## Matching a wanted formation energy among crystals of three elements

Among 8 crystals of three elements, we search for one with a formation energy of -3.6885 eV/atom, within 0.1000 eV/atom, calculating each candidate in turn with MACE-MPA-0+D3(BJ) in MACE 0.3.16. Earlier calculations already give the volume per atom of each candidate, listed below.

\begin{tabular}{lr}
\hline
candidate & volume per atom (Å³) \\
\hline
In4PN3 (P6\_3mc) & 17.6 \\
Y2Si2O7 (C2/m) & 13.2 \\
K3GaO3 (C2/m) & 17.8 \\
In2CdSe4 (I-4) & 28.7 \\
ZrHfO4 (P2\_1/m) & 11.3 \\
BeSnAs2 (R3m) & 22.1 \\
Bi4P2Se3 (P-3m1) & 26.7 \\
TaAlO4 (Cmc2\_1) & 12.0 \\
\hline
\end{tabular}

The search draws on a trend in earlier results for crystals of three elements. Those with a larger volume per atom mostly show a higher formation energy.

For Bi4P2Se3, the first candidate, the calculation returns -0.1937 eV/atom. That is too high, so we pick a crystal with a smaller volume per atom: TaAlO4, with 12.0 Å³. It gives -2.9024 eV/atom. To bring the value down, we try ZrHfO4, with a volume per atom of 11.3 Å³, which is smaller. It returns -3.6615 eV/atom. With that, the search finds its crystal and ends.